**Searching among crystals that contain carbon for a given minimum direct gap**

Among 9 crystals that contain carbon, which reaches a minimum direct gap of 1.0 eV to within 0.2 eV? VASP calculations with SCAN, one candidate at a time, will tell. Geometries come from an earlier relaxation with PBE.

The table gives the known mean atomic mass of every candidate.

```
candidate        mean atomic mass (u)
CaCO3 (Pnma)                     20.0
HfSiC2 (P6_3mc)                  57.6
HfSiC2 (R3m)                     57.6
SnC2O6 (C222)                    26.5
MgC2 (I4/mmm)                    16.1
SiGe2C3 (Cm)                     34.9
MgCO3 (Pnma)                     16.9
ZrC (P6_3mc)                     51.6
CaCO3 (Ama2)                     20.0
```

The mean atomic mass serves as a guide here, since earlier results for crystals that contain carbon show that a higher mean atomic mass mostly comes with a smaller minimum direct gap.

The first candidate is SiGe2C3, with a minimum direct gap of 1.8 eV. Above the target. Next is ZrC, whose mean atomic mass is higher at 51.6 u, with a result of 0.9 eV. That is the crystal sought. Search complete after two runs.